**Locating the pressure at which RbPbI2Br (Pmmm) attains a given volume per atom**

Using GPAW with PBEsol, we determine the pressure at which the volume per atom of RbPbI2Br (Pmmm) comes to 39.896 Å³, allowing a tolerance of 0.400 Å³. Runs are limited to 0, 1.5, 3 and 6 GPa, and no intermediate settings are available.

At 0 GPa, the starting point, the result is 43.066 Å³. So far the value is too high. It is known that pressure lowers the volume per atom. The search therefore moves to 3 GPa, which gives 37.521 Å³. The last two results define a straight line that meets the target at about 1.7 GPa. At 1.5 GPa, the nearest setting available, the value is 39.790 Å³. The result is within the tolerance of the target value, so no further runs are needed.